# Matching a target transverse strain in CdCoO2 (P-4m2) through the strain along [110] under uniaxial stress

Which strain along [110] under uniaxial stress brings the transverse strain of CdCoO2 (P-4m2) to -0.47 %, give or take 0.05 %? The calculations below, done with PBEsol in VASP 6.6.1, settle it. As for the grid, it covers -1, -0.5, +0.5 and +1 % and nothing in between, since no other settings could be run.

The first run, at -1 %, gives 0.47 %. The value so far is too high. Since a crystal that is stretched in one direction usually shrinks across it, the next setting to try is +0.5 %, which gave -0.23 %. From a linear estimate through the last two runs, the target should be near +1.01 %. The closest available setting, +1 %, gives -0.47 %. With that, the target is met within tolerance and no further runs are needed.

For reference, this table lists every run from the steps above, in order.

```
strain (%)	transverse strain (%)
-1	0.47
0.5	-0.23
1	-0.47
```